Which of 9 crystals that contain iron has a net spin moment per atom of 2.11 μB, within 0.06 μB? We calculate the net spin moment per atom for one candidate at a time with PBEsol in GPAW 26.7.0. The geometries come from an earlier relaxation with PBE. Earlier calculations give the density of states near the Fermi level of each candidate:

```
candidate,structure,DOS within 0.2 eV of the Fermi level (states/eV per atom)
MnFeCo3Pt3,P4mm,1.02
Fe3Pb,Fm-3m,0.96
Fe2Pt,CdI2 type,1.07
MnFe6Pt,Cmmm,1.05
MnFePt6,P4/mmm,0.84
FeNiPdPt,Pmmm,0.85
Fe2Ni3Pt3,P-4m2,0.85
FeCo2SnC,P4/mmm,0.79
YFeAsS,P4/nmm,0.60
```

For crystals that contain iron, earlier results show that a higher density of states near the Fermi level mostly goes with a larger net spin moment per atom. This guides the choice.

First comes Fe3Pb, with a result of 1.73 μB. The value is too low. Next comes MnFe6Pt, whose density of states near the Fermi level is higher, at 1.05 states/eV per atom. It gives 2.11 μB. This crystal fits. No further candidate is needed.